At which biaxial strain in the (0001) plane does the density of GaInSbN (R3m) come to 5.90 g/cm³, within 0.01 g/cm³? This is answered with PBEsol in SIESTA 5.4.2. The available runs are limited to 0, +0.8, +1.6 and +2.4 %.

At 0 %, the first run gives 6.09 g/cm³. The result so far is too high. Since stretching a crystal usually lowers its density, the next setting is +1.6 %. It gives 5.96 g/cm³. A straight line through the last two points crosses the target at about +2.34 %. The run at +2.4 %, the nearest setting, gives 5.89 g/cm³. This is within the tolerance. The search ends here.